**Target c-axis lattice thermal conductivity at 300 K within crystals of space group P-3m1**

Calculations with PBEsol in VASP 6.6.1, one candidate at a time, look for a c-axis lattice thermal conductivity at 300 K of 5.8 W/(m K) within 0.4 W/(m K) among 9 crystals of space group P-3m1.

Below are the transverse speeds of sound of all candidates, as calculated earlier.

```
candidate	transverse speed of sound (km/s)
Lu2InN3	3.192
MgZn2O3	3.705
Mg3P2	3.596
BaMg2Bi2	1.932
BaMg2As2	2.880
Ca3Sb2	2.096
Sr2CaSe3	2.629
NaLi2LaBi2	2.130
AlGa2N3	5.154
```

Previous results for crystals of space group P-3m1 mostly pair a higher transverse speed of sound with a higher c-axis lattice thermal conductivity at 300 K, and candidates are chosen accordingly.

Candidate 1 is Ca3Sb2, with a c-axis lattice thermal conductivity at 300 K of 2.1 W/(m K). Since the result falls short, the next pick has a higher transverse speed of sound: Lu2InN3 at 3.192 km/s, yielding 11.3 W/(m K). By a straight line through the last two results, the target lies near a transverse speed of sound of 2.537 km/s. Sr2CaSe3, at 2.629 km/s, comes nearest and gives 7.7 W/(m K). A straight line through the last two results gives a transverse speed of sound of about 2.332 km/s. The nearest candidate left, NaLi2LaBi2 with 2.130 km/s, gives 2.3 W/(m K). Search ended without a match after four runs. The results so far and the search rule place the wanted transverse speed of sound between 2.130 km/s and 2.629 km/s, but no untried candidate falls in that range. Closest result: Sr2CaSe3, with 7.7 W/(m K).